Finding the pressure that gives Na2S (antifluorite) a prescribed density

The question to be answered is at which pressure the density of Na2S (antifluorite) reaches 1.989 g/cm³, within 0.020 g/cm³. It is answered by calculations with PBE in CP2K. It is assumed that runs are possible at 0, 1.5, 3 and 6 GPa and at no other settings.

The first run, at 0 GPa, gives 1.821 g/cm³. It is known that pressure raises the density. With the current value too low, the setting is therefore moved to 1.5 GPa, and 1.912 g/cm³ is obtained. A straight line through the last two runs reaches the target at about 2.8 GPa. The nearest available setting is 3 GPa, which gives 1.991 g/cm³. With 1.991 g/cm³ at 3 GPa, the result lies within the tolerance, and the search is ended after three runs.